The aim was to find the strain along [11-20] under uniaxial stress at which the minimum direct gap of BN (P6_3/mmc) reached 3.410 eV, within 0.004 eV. This was done with LDA calculations in FLEUR. Relaxation of the crystal structures had been carried out beforehand with rev-vdW-DF2. The calculations were restricted to the settings -1.6, -0.8, 0, +0.8 and +1.6 %, and no other values were accessible.

Starting at 0 %, the first result was 3.390 eV. The value was too low. Since one run alone did not show which way to go, a second run followed at +1.6 %, giving 3.346 eV. A straight line through the last two runs reached the target at about −0.73 %. The nearest available setting was −0.8 %, which gave 3.407 eV. The search was therefore finished, having reached 3.410 eV within the tolerance.